At which biaxial strain in the (110) plane does the band gap of LiZnN (half-Heusler) come to 0.523 eV, within 0.010 eV? Calculations with PBEsol in VASP 6.6.1 answer this. At present, the runs are limited to -0.8, 0, +0.8 and +1.6 %.

Starting at 0 % gives a value of 0.681 eV. Too high so far. A single point cannot tell which way the value moves, so another run is made at +0.8 %, giving 0.603 eV. Following a straight line through the last two points, the target should be reached near +1.62 %. At +1.6 %, the closest available setting, the result is 0.523 eV. With the target of 0.523 eV met within the tolerance, the search ends.